This search goes through 12 crystals that contain lithium to find one with a maximum zone-centre phonon frequency without LO shift of 445.3 cm⁻¹, within 10.0 cm⁻¹. The maximum zone-centre phonon frequency without LO shift is calculated with PET-OMAD-S in UPET, one candidate at a time. Before we start, let's look at the mean nearest-neighbour distance of each candidate, as found in earlier calculations.

```
candidate   structure  mean nearest-neighbour distance (Å)
NaLiLa2Se4     P4/mmm                                2.932
NaLiSc2Te4     P4/mmm                                2.892
LiLa        CsCl type                                3.308
LiPF6             R-3                                1.682
LiInTe2         I-42d                                2.743
LiAlS2            R3m                                2.229
Li2ScTaSe4       P2/m                                2.638
Li2Ga2InAs       P3m1                                2.702
LiZnSb         P6_3mc                                2.704
NaLiS          P4/nmm                                2.562
Li6WSiSe8       P-42m                                2.395
LiIn2Ru       Heusler                                2.784
```

Earlier results for crystals that contain lithium show that those with a larger mean nearest-neighbour distance mostly have a lower maximum zone-centre phonon frequency without LO shift. We can use this to guide the choice. As a first try, LiIn2Ru gives 341.7 cm⁻¹. This is too low, so a crystal with a smaller mean nearest-neighbour distance is taken next: NaLiS, with 2.562 Å. It gives 444.6 cm⁻¹. Here we have found the crystal we wanted, after two runs.